Screening crystals that contain mercury for a chosen formation energy

Goal: find, among 9 crystals that contain mercury, one with a formation energy of -0.295 eV/atom (±0.020 eV/atom). Each candidate is calculated in turn with PBE in GPAW. The table gives the mean atomic mass, known beforehand for all candidates.

```
candidate,mean atomic mass (u)
HgPtSe2 (C2/m),138.4
CaHgI2F2 (R-3m),88.7
Hg2SbBr (P3m1),150.7
Li3HgB4C4 (P2/m),26.1
Hg3TeSeS (P3m1),140.1
HgPt (P4/mmm),197.8
Hg2SeS (P3m1),128.1
CaHgGeSe3 (P-6),91.7
MgHg3S4 (Amm2),94.3
```

Going by past results for crystals that contain mercury, those with a higher mean atomic mass mostly show a higher formation energy, and the candidate is chosen accordingly.

1. The first candidate is Hg3TeSeS, with a formation energy of -0.182 eV/atom.
2. Since the value is too high, the next candidate is Hg2SeS, whose mean atomic mass is lower (128.1 u). Result: -0.208 eV/atom.
3. Linear estimate: the target sits at a mean atomic mass near 87.9 u. Of the remaining candidates, CaHgI2F2 (88.7 u) is closest, giving -1.679 eV/atom.
4. Fell short. Next, MgHg3S4, whose mean atomic mass is higher at 94.3 u, gives -0.490 eV/atom.

Short answer: no hit. If the results so far and the search rule hold, the wanted crystal should have its mean atomic mass between 94.3 u and 128.1 u, and the untried candidates all lie outside that range. Closest result: Hg2SeS with -0.208 eV/atom.